At which pressure does the density of TaNbW2 (F-43m) come to 16.21 g/cm³, within 0.04 g/cm³? The following runs with PET-OMAD-S in UPET settle this. In this workflow the setting can take the values 0, 3, 6 and 12 GPa and nothing in between.

At 3 GPa, the first calculation gives 16.35 g/cm³.

The current value is too high. Since pressure raises the density, the next setting has to lie on the side that corrects this, which is 0 GPa. It gives 16.13 g/cm³.

The workflow stops here and reports that no setting reaches the target. The target of 16.21 g/cm³ lies between the results of the adjacent settings 0 GPa and 3 GPa, and neither is within the tolerance. Of the two, 0 GPa is closer, giving 16.13 g/cm³. A linear estimate between them suggests about 1.1 GPa.